Here the goal is a mean nearest-neighbour distance of 2.19 Å, to within 0.01 Å, among 8 crystals that contain titanium. I did the calculations one by one with PET-MAD-S 1.6 in UPET 0.3.1. I started from the mean atomic mass, which is known for all candidates:

\begin{tabular}{lrr}
\hline
candidate & structure & mean atomic mass (u) \\
\hline
TiVN2 & Pmm2 & 31.7 \\
Sr2HfTiO6 & Amm2 & 49.8 \\
Ti3Nb2V2N7 & R3m & 37.8 \\
TiTaNb2C4 & P4mm & 57.8 \\
Ti2NbVN4 & Cmmm & 37.0 \\
TiWS4 & Imma & 60.0 \\
BaSrHfTiO6 & I-4 & 54.7 \\
Ti6Nb2Si7Ge & Pmmm & 46.4 \\
\hline
\end{tabular}

Earlier results for crystals that contain titanium suggest that the mean nearest-neighbour distance is mostly larger when the mean atomic mass is higher. That guided my choice.

For Ti3Nb2V2N7, my first candidate, the mean nearest-neighbour distance is 2.10 Å. The value is too low, so Sr2HfTiO6 is tried next for its higher mean atomic mass of 49.8 u. It gives 2.07 Å. That result for Sr2HfTiO6 goes against the trend, so the mean atomic mass alone doesn't decide it. I continued from this point. To bring the value up, BaSrHfTiO6 is chosen for its higher mean atomic mass (54.7 u). Result: 2.14 Å. Linearly, the last two results point to a mean atomic mass of about 58.2 u. The nearest remaining crystal is TiTaNb2C4 with 57.8 u. It comes out at 2.19 Å. This crystal is the one I was searching for.